The aim is to find the thickness of a film with (010) faces at which the electron affinity of ZnSiN2 (Pna2_1) reaches 3.477 eV, within 0.010 eV. This is determined with PBEsol calculations in GPAW. Runs are available at 6.2, 9.4, 12.5 and 15.6 Å and at no intermediate or further settings.

The first run, at 12.5 Å, gives 3.523 eV. The value is above the target, and the direction of change is not yet known, so a second run is done at 6.2 Å, giving 3.702 eV. The last step went in the wrong direction, so the next run is at 15.6 Å, on the other side. It gives 3.481 eV. This meets the target within the tolerance. The search stops here, with three runs made in total.

All runs described above are summarised in the following table in chronological order.

| thickness (Å) | electron affinity (eV) |
|---|---|
| 12.5 | 3.523 |
| 6.2 | 3.702 |
| 15.6 | 3.481 |